## Strain along [0001] under uniaxial stress and the minimum optical phonon frequency of Mg2ZnO3 (P-3m1)

The aim of this series of runs is to find the strain along [0001] under uniaxial stress at which the minimum optical phonon frequency of Mg2ZnO3 (P-3m1) reaches 118 cm⁻¹, within 1 cm⁻¹. Each run is a PBE calculation in Quantum ESPRESSO. Because runs are possible only at -1, 0, +1 and +2 %, any setting outside this list lies beyond what the data set can address.

At 0 %, the starting point, the calculation yields 128 cm⁻¹. Being too high, this first value calls for a second run to find the direction. At -1 % the result is 132 cm⁻¹.

From a straight line through the previous two points, the target should lie at about +2.5 %. The run at +2 %, the closest setting available, returns 118 cm⁻¹. This meets the target of 118 cm⁻¹ within the tolerance, and the search stopped after three runs in total.